**A target isotopically pure lattice thermal conductivity at 300 K among crystals that contain selenium**

Below, 11 crystals that contain selenium are examined one at a time until one has an isotopically pure lattice thermal conductivity at 300 K within 0.5 W/(m K) of 12.5 W/(m K). Each isotopically pure lattice thermal conductivity at 300 K is calculated with PBEsol in the unnamed code. Earlier calculations provide the Debye temperature for all candidates. They are collected here.

```
candidate,elastic Debye temperature (K)
MgAg2SnSe4 (I-42m),175
Al4CdAs4Se (R3m),325
Zn4Te2SeS (P3m1),254
Hg3TeSeS (Imm2),142
Zn3Hg3Se2S4 (P3m1),213
Mg2Zn3SeS4 (I-4m2),315
Hg6SeS5 (P3m1),160
Hg6Te3Se2S (P3m1),138
Cd4HgTe3Se2 (R3m),160
Ge3TeSeS (Cm),278
Hg5Te4Se (R3m),137
```

The choice is guided by what earlier results show for crystals that contain selenium: where the Debye temperature is higher, the isotopically pure lattice thermal conductivity at 300 K is mostly higher as well. First we calculate Cd4HgTe3Se2, which gives 1.9 W/(m K). The value lies below the target. The next candidate, Al4CdAs4Se, has a higher Debye temperature of 325 K and yields 12.4 W/(m K). This is the crystal we were looking for, and the search ends here.